**Searching among crystals that contain indium for a chosen band gap**

The aim is to find which of 12 crystals that contain indium has a band gap of 3.0 eV, within 0.1 eV. The band gap is calculated with HSE06@PBE in GPAW, one candidate at a time. Structural relaxation was carried out in advance with r2SCAN, and the values were calculated for those structures.

The mean atomic mass is already known for each candidate and is listed in the following table.

```
candidate             mean atomic mass (u)
AlGaIn6Se8 (Amm2)                     88.6
Al3GaIn2Sb2As4 (Cm)                   77.0
Al5InSbAs5 (Pm)                       62.2
Sr2TaInO6 (Fm-3m)                     56.7
In2ICl (P4/mmm)                       98.0
Rb2InAgCl6 (Fm-3m)                    60.6
Zn4AlInO7 (P6_3/mmc)                  39.6
Al2InP3 (Imm2)                        43.6
In4AsP3 (Cm)                          78.4
AlInP2 (P3m1)                         50.9
InAlN2 (Pna2_1)                       42.5
GaInAsP (Pmm2)                        72.6
```

The search is guided by a trend seen in earlier results for crystals that contain indium, where a higher mean atomic mass mostly comes with a smaller band gap.

The first calculation, for In2ICl, yields a band gap of 1.3 eV. The result lies below the target, so the next choice is GaInAsP, with a lower mean atomic mass of 72.6 u. This gives 1.0 eV. The result for GaInAsP went in the opposite direction to what the rule of thumb suggests, so the mean atomic mass is not the whole story. We go on with the search. Since the last result is too low, Al2InP3 is chosen next for its lower mean atomic mass of 43.6 u. The calculation gives 2.2 eV. To raise the value toward the target, we move to a lower mean atomic mass with Zn4AlInO7, whose mean atomic mass is 39.6 u. Its result is 3.1 eV. The result falls within the tolerance, so this crystal is the one sought, found after four runs.